The task is to find, among 12 crystals of two elements, a crystal whose density is 9.201 g/cm³, within 0.300 g/cm³. Each candidate is calculated in turn with OFR2 as implemented in VASP.

The following table gives the mean atomic mass, which is known for all candidates.

| candidate | structure | mean atomic mass (u) |
|---|---|---|
| ZrTe | NiAs type | 109.41 |
| GaSb | rock salt | 95.74 |
| Ta7Ir | Pm-3 | 182.36 |
| Ta2Ag3 | I4/mmm | 137.10 |
| NbMo2 | cubic Laves | 94.94 |
| La2O3 | P-3m1 | 65.16 |
| ZnTe | NiAs type | 96.49 |
| Li2O | antifluorite | 9.96 |
| Ti2Nb | Cmcm | 62.88 |
| RuSe2 | rutile | 86.34 |
| V2C | CdI2 type | 37.96 |
| Mo3Si | Pm-3n | 78.98 |

Earlier results for crystals of two elements show a tendency for the density to be higher when the mean atomic mass is higher. This is used to guide the selection.

Starting with La2O3, we obtain a density of 6.770 g/cm³.

Because this is too low, the search moves to NbMo2, a crystal with a higher mean atomic mass of 94.94 u. Its result is 9.350 g/cm³.

This crystal is therefore the one that was sought, and the search ends after two runs.